This section looks for an elastic constant C11 of 65.8 GPa, to within 8.0 GPa, among 9 crystals of three elements. The elastic constant C11 of each candidate is computed separately with MACE-MPA-0 in MACE 0.3.16.

The following table gives each candidate with its volume per atom, taken from earlier calculations.

```
candidate          volume per atom (Å³)
Ni4Te3Se (P-6m2)                 17.985
Li2LuMg (Heusler)                22.244
NiCu2Sn (F-43m)                  13.823
AgPd2Sn (P4/mmm)                 17.502
Al4As3P (I-42m)                  22.661
Zr7Pb2O16 (R-3)                  13.335
CrAlNi6 (P4/mmm)                 11.179
CaSi2Ge2 (P-3m1)                 21.184
Ni3SnBi (P-6m2)                  16.826
```

Among crystals of three elements, a larger volume per atom has mostly gone with a lower elastic constant C11 in earlier results, and the search uses this as a guide.

For the first candidate, Li2LuMg, the elastic constant C11 comes out as 45.3 GPa. The value is too low, so we turn to CaSi2Ge2, whose volume per atom is smaller at 21.184 Å³. Its result is 68.6 GPa. This result lies within the tolerance, so this crystal is the one looked for.